### Finding the biaxial strain in the (110) plane at which Ge (diamond) reaches a set density

Sought is the biaxial strain in the (110) plane that brings the density of Ge (diamond) to 5.41 g/cm³, to within 0.01 g/cm³, as calculated with LDA in GPAW 26.7.0. At settings other than -1.5, -1, -0.5 and 0 %, no runs are possible.

The first run, at -0.5 %, gives 5.44 g/cm³.

So far the result is too high, and stretching a crystal usually lowers its density. This points to 0 % as the next setting. It gives 5.40 g/cm³. Here the result meets the target of 5.41 g/cm³ within the tolerance, and the search is finished.